At what biaxial strain in the (0001) plane does the volume per atom of WSe2 (P6_3/mmc) reach 19.32 Å³, to within 0.05 Å³? Calculations with PBE+D3(BJ) in GPAW answer the question. Only certain settings are open to the calculations here, namely -1.6, -0.8, 0, +0.8 and +1.6 %.

Starting at +1.6 %, we obtain 20.32 Å³. So far the value is too high. Since stretching a crystal usually gives it more volume, the next setting to try is +0.8 %, which gives 20.06 Å³.

The linear estimate from the two latest runs is about -1.48 %. Running at -1.6 %, the nearest possible setting, gives 19.29 Å³. That lies within the tolerance, and no further runs are needed.